# Finding the strain along [11-20] under uniaxial stress that gives AlN (NiAs type) a chosen volume per atom

At which strain along [11-20] under uniaxial stress does the volume per atom of AlN (NiAs type) reach 8.71 Å³, within 0.01 Å³? Calculations with PBE in VASP answer this. Calculations are available only at -0.75, 0, +0.75 and +1.5 %.

The first result, at 0 %, is 8.61 Å³.

So far the result is too low, and stretching a crystal usually gives it more volume. The search therefore continues with +1.5 %, giving 8.71 Å³.

This meets the target of 8.71 Å³ within the tolerance after two runs.